## Finding a match for a given band gap in crystals that contain phosphorus

Which of these 9 crystals that contain phosphorus has a band gap of 2.1 eV, within 0.1 eV? We calculate the band gap one candidate at a time, using HSE06@PBE in GPAW. The input structures had already been relaxed using PBEsol. The search starts from the known mean atomic mass of each crystal, listed here.

```
candidate,mean atomic mass (u)
Al3As2P (Imm2),43.63
AlGa2SbP2 (Cm),58.36
Al3Ga3Sb2As2P2 (Pc),62.12
YZnAgP2 (P3m1),64.82
Ga2In2AsP3 (Pmm2),67.12
Ga2AsP (C2/m),61.34
ZnPdP4 (Pc),49.28
Ga7As3P4 (Cm),59.77
BaZrP2O8 (P-3m1),34.87
```

In earlier results for crystals that contain phosphorus, mean atomic mass and band gap mostly move in opposite directions. A higher mean atomic mass points to a smaller band gap. The next candidate is picked on that basis. First candidate: Ga2In2AsP3. Its band gap is 1.3 eV. The value falls short. A crystal with a lower mean atomic mass should help. Al3Ga3Sb2As2P2, at 62.12 u, gives 1.5 eV. Linear estimate from the last two results: mean atomic mass near 47.12 u. Closest remaining candidate: ZnPdP4, at 49.28 u. Result: 1.1 eV. ZnPdP4 went the wrong way. So the mean atomic mass is not all that counts. We go on. With the result too low, the search turns to a lower mean atomic mass. Al3As2P, with 43.63 u, gives 2.1 eV. This is the crystal in question, and the search is done.